At which pressure does the mean nearest-neighbour distance of LaOs4Sb12 (Im-3) reach 2.651 Å, within 0.003 Å? PBE calculations in the unnamed code are used to find out. The accessible settings are limited to 0, 2, 4, 6 and 8 GPa.

At 2 GPa, the first calculation yields 2.689 Å. Because pressure usually brings the atoms closer together, a value that is too high points to 4 GPa as the next setting. That run gives 2.676 Å. By a linear estimate, the target lies at about 7.8 GPa. The next run uses 8 GPa, the nearest available, and gives 2.652 Å. The tolerance is met, and the search concludes.